Screening crystals of space group P-4m2 that contain nitrogen for a crystal with a given band gap

We want to find, among 8 crystals of space group P-4m2 that contain nitrogen, one whose band gap is 0.4 eV to within 0.1 eV. Each candidate is calculated in turn with optB88-vdW in CP2K 2026.2.

The following table gives the mean nearest-neighbour distance of the candidates, as found in earlier calculations.

| candidate | mean nearest-neighbour distance (Å) |
|---|---|
| AlBN2 | 1.70 |
| Pt2NCl | 2.16 |
| InAlN2 | 1.99 |
| Ga2PN | 2.13 |
| YGaN2 | 2.10 |
| InBN2 | 1.80 |
| Pt2BrN | 2.20 |
| In2AsN | 2.37 |

Earlier results for crystals of space group P-4m2 that contain nitrogen show that those with a larger mean nearest-neighbour distance mostly have a smaller band gap. This guides the choice of the next candidate.

A first calculation for Pt2NCl yields a band gap of 0.0 eV.

Being below the target, this points to a smaller mean nearest-neighbour distance, so we try YGaN2 at 2.10 Å. It yields 0.4 eV.

The result agrees with 0.4 eV within the tolerance, so this is the crystal that was sought.